# Controlling the Fermi velocity of GaCuS2 (P4/mmm) with the strain along [001] under uniaxial stress: a worked exercise

The Fermi velocity of GaCuS2 (P4/mmm) depends on the strain along [001] under uniaxial stress. We look for the strain along [001] under uniaxial stress at which it equals 6.975 ×10⁵ m/s, within 0.010 ×10⁵ m/s. All runs use PBEsol in Elk. The allowed settings are 0, +1, +2 and +3 %, and no others.

We begin at 0 %. The result is 7.152 ×10⁵ m/s.

The first setting lies at the end of the range. Its value is too high. So the search continues on the one side that is left, with +2 %. This gives 6.970 ×10⁵ m/s.

This lies within the tolerance, so we are done.

For exactly 6.975 ×10⁵ m/s, interpolation between the runs suggests about +1.95 %.